Search over share of Nb replaced by Ta for a set Young's modulus of Nb3W3C5 (Cm)

Nb3W3C5 (Cm): which share of Nb replaced by Ta gives a Young's modulus of 352.2 GPa, to within 2.0 GPa? Calculations with PET-MAD-S 1.6 in UPET should answer this. Possible settings for the runs: 0, 33.3, 66.7 and 100 % only.

First run at 0 %: 349.2 GPa. A value below the target at the end of the range leaves only one direction open. The run with 66.7 % comes next and gives 374.9 GPa. With the target between the values at 0 % and 66.7 %, the next run is at 33.3 %. That gives 353.5 GPa. That meets the target of 352.2 GPa within tolerance. No further runs needed.